## Using the strain along [001] under uniaxial stress to reach a target static permittivity for MgSe (rock salt)

Suppose we need the static permittivity of MgSe (rock salt) to be 17.84, to within 0.20. At which strain along [001] under uniaxial stress does that happen? Calculations with r2SCAN+D3(BJ) in the unnamed code can tell us. You cannot pick any value you like here. Runs are possible at 0, +1.2, +2.4 and +3.6 %, and at no other settings.

The first calculation, at 0 %, gives 15.74.

At this point the search has one direction open: the first run used an end setting and its value was too low. So +2.4 % is next, and it gives 17.80. We are now within the tolerance, which ends the search after two runs.